The aim was to find, among 11 crystals of two elements, one whose effective electron mass is 2.02 mₑ to within 0.07 mₑ, calculating candidates one after another with rVV10 in the unnamed code.

From earlier calculations, the candidates have the following values of band gap.

| candidate | band gap (eV) |
|---|---|
| SnO (Cmce) | 1.35 |
| SiS2 (CdI2 type) | 1.31 |
| PtO2 (CdI2 type) | 1.21 |
| PtS2 (CdI2 type) | 0.32 |
| H4C5 (P2_1/c) | 2.93 |
| CS2 (Pa-3) | 2.92 |
| Se2C (Pnma) | 1.70 |
| BiI (C2/m) | 0.42 |
| InF (rock salt) | 0.96 |
| GeO (Cmce) | 1.81 |
| WTe2 (P6_3/mmc) | 0.80 |

Earlier results for crystals of two elements show that those with a larger band gap mostly have a larger effective electron mass, which guides the choice among these candidates.

Starting with SnO, we obtain 0.30 mₑ. This is too low, so we turned to a crystal with a larger band gap: CS2, whose band gap is 2.92 eV, gives 1.98 mₑ. This lies within the tolerance around the target of 2.02 mₑ, so this crystal is the one sought, found after two runs.